The task is to locate the biaxial strain in the (0001) plane at which Ge2Sb2Te5 (P-3m1) reaches a strain normal to the plane of −1.5 %, with a tolerance of 0.2 %. Calculations were done with LDA in CP2K 2026.2. Only the following settings can be checked: -1.6, -0.8, +0.8 and +1.6 %.

The first run, at −0.8 %, gives 0.8 %. Current result: too high. It is known that a crystal that is stretched in a plane usually gets thinner across it. That points to +0.8 %, which gives −0.7 %. From the last two points, a linear estimate places the target at about +1.65 %. The run at +1.6 %, the closest setting, returns −1.5 %. That is within tolerance of the target, so the search stops here.